For CdGeP2 (I-42d), the biaxial strain in the (001) plane is sought at which the volume per atom comes to 22.51 Å³ within 0.05 Å³. The runs use PBEsol in VASP. Calculations are available only at the following settings: 0, +1.5, +3 and +4.5 %.

At +1.5 %, the first run yields 22.42 Å³. The result is too low, and because stretching a crystal usually gives it more volume, the next setting is +3 %. It yields 22.65 Å³. Neither +1.5 % nor +3 % gives a result within the tolerance, although the target of 22.51 Å³ lies between their results and no setting exists between them. The closer of the two is +1.5 %, with 22.42 Å³. Linear interpolation puts the target near +2.1 %.